The task was to set the strain along [0001] under uniaxial stress so that La2CuAgSi2 (P-6m2) had a volume per atom of 22.01 Å³, within 0.01 Å³. Calculations with PBEsol in Quantum ESPRESSO answered it. We could run the calculations at -0.8, 0, +0.8 and +1.6 % and at no other settings.

We started at −0.8 %. The result was 21.74 Å³. So far the result was too low. It is known that stretching a crystal usually gives it more volume. That pointed to +0.8 % as the next setting. The run gave 21.91 Å³. We drew a straight line through the last two results. It hit the target near +1.74 %. We ran the closest setting, +1.6 %, and got 22.01 Å³. The result was close enough to the target of 22.01 Å³. The search ended after three runs.

Here is the full record of runs, from first to last.

```
strain (%),volume per atom (Å³)
-0.8,21.74
0.8,21.91
1.6,22.01
```